One of 11 crystals of three elements is wanted with an effective electron mass of 0.117 mₑ, within 0.020 mₑ. Candidates are calculated one at a time with mBJ, using VASP. The structures themselves were not optimized in this step but had already been relaxed with PBEsol. Earlier calculations already provide the minimum direct gap of each candidate, listed in the table below.

| candidate | minimum direct gap (eV) |
|---|---|
| ScIn5N6 (Cm) | 1.52 |
| Si4SnC5 (Imm2) | 1.76 |
| NaHO (R3m) | 6.96 |
| ZrSiC2 (P6_3mc) | 1.20 |
| Mg3PbSe4 (P-43m) | 2.56 |
| MgZn2S3 (P3m1) | 3.90 |
| SnSO (P2_13) | 1.01 |
| Mg3HgSe4 (P-43m) | 2.38 |
| Sn4SeS7 (R3m) | 1.71 |
| Ge3SnO8 (C2/m) | 3.12 |
| Mg6ZnS7 (R-3m) | 3.56 |

For crystals of three elements, previous calculations show that those with a larger minimum direct gap usually also have a larger effective electron mass, and the search makes use of this trend.

For Mg3HgSe4, the first crystal tried, the result is 0.226 mₑ.

The value lies above the target. A smaller minimum direct gap is needed, and ZrSiC2, with 1.20 eV, gives 0.271 mₑ.

The result for ZrSiC2 does not follow the rule of thumb and ends up further from the target. Clearly the minimum direct gap is not everything, and the search proceeds. Since the value is above the target, the search moves to a crystal with a smaller minimum direct gap, namely SnSO (1.01 eV), which gives 0.130 mₑ.

That falls inside the tolerance, so this is the crystal the search set out to find.